Calculations with AM05 in VASP 6.6.1 are used to find a biaxial strain in the (100) plane for VSi2 (Fddd). At that setting, the density should equal 4.873 g/cm³ within 0.006 g/cm³. Calculations are available only at the following settings: -1.5, -1, -0.5 and 0 %.

The search starts at 0 %, which gives 4.791 g/cm³. So far the result is too low. It is known that stretching a crystal usually lowers its density. The search therefore moves to −0.5 %. The value there is 4.831 g/cm³. On a linear estimate, the target lies at about −1.02 %. The nearest setting we can use is −1 %. There the value is 4.871 g/cm³. This lies within the tolerance of the target, so the search ends.